**Selection of a crystal by mean nearest-neighbour distance from crystals that contain aluminium**

The aim was to find which of 12 crystals that contain aluminium had a mean nearest-neighbour distance of 2.1781 Å, within 0.0300 Å. The mean nearest-neighbour distance was calculated for one candidate at a time with AM05 in VASP 6.6.1. The candidates and their known mean atomic masses are listed below.

| candidate | mean atomic mass (u) |
|---|---|
| AlNiAgPt (F-43m) | 97.2 |
| Cr2Al (I4/mmm) | 43.7 |
| ScAlN2 (R-3m) | 25.0 |
| Sc3AlN4 (R-3m) | 27.2 |
| TiAl2CoNi2 (Amm2) | 46.4 |
| AlInAsP (P3m1) | 61.9 |
| Al3Cu (Cmmm) | 36.1 |
| Al3SbAs2 (I-4m2) | 58.8 |
| Al2O3 (R-3c) | 20.4 |
| AlN (P6_3/mmc) | 20.5 |
| Al3Ag (I4/mmm) | 47.2 |
| NbAl2CoNi2 (Amm2) | 53.9 |

Earlier data on crystals that contain aluminium linked a higher mean atomic mass with a larger mean nearest-neighbour distance in most cases. This relation, limited to crystals that contain aluminium, directed the search.

The first candidate was Al3Cu, with a calculated mean nearest-neighbour distance of 2.7232 Å. Since the value exceeded the target, Al2O3 was chosen for its lower mean atomic mass of 20.4 u. Its result was 1.8626 Å. A linear estimate from the last two results placed the target near a mean atomic mass of 26.2 u. The closest candidate left was Sc3AlN4, at 27.2 u, which gave 2.1756 Å. This was the crystal sought, and the search for 2.1781 Å ended after three runs.